**Identification of a crystal with a specified minimum direct gap among crystals that contain zinc**

The objective was a minimum direct gap of 1.14 eV, within 0.05 eV, from one of 12 crystals that contain zinc. Candidates were calculated one after another in VASP with PBEsol. The candidates and their known mean atomic mass were as follows.

| candidate | mean atomic mass (u) |
|---|---|
| Mg3ZnSe4 (P-43m) | 56.8 |
| ZnS (wurtzite) | 48.7 |
| Zn3SeS2 (Cm) | 56.5 |
| Zn3CdO4 (P-43m) | 46.6 |
| Mg2Zn2Te3S (Pmm2) | 74.3 |
| MgZn4CdSe6 (C2) | 72.7 |
| MgZnTe2 (P6_3mc) | 86.2 |
| Ba2ZnH6 (I4/mmm) | 38.5 |
| ZnGeSn2O6 (R3) | 47.1 |
| Zn5SeS4 (R3m) | 53.4 |
| ZnAl4SnO8 (C2/m) | 30.0 |
| ZnBe3O4 (I-42m) | 19.6 |

Among crystals that contain zinc, earlier data showed mean atomic mass and minimum direct gap mostly moving in opposite directions: a higher mean atomic mass usually meant a smaller minimum direct gap. Candidates were picked accordingly.

A first calculation for Zn3SeS2 returned 1.66 eV. Since the value exceeded the target, MgZn4CdSe6 was chosen for its higher mean atomic mass of 72.7 u. The result was 1.23 eV. A linear estimate from the last two results placed the target near a mean atomic mass of 76.1 u. The closest remaining candidate, Mg2Zn2Te3S at 74.3 u, returned 1.13 eV. This crystal matched the requirement, and the search ended after three runs.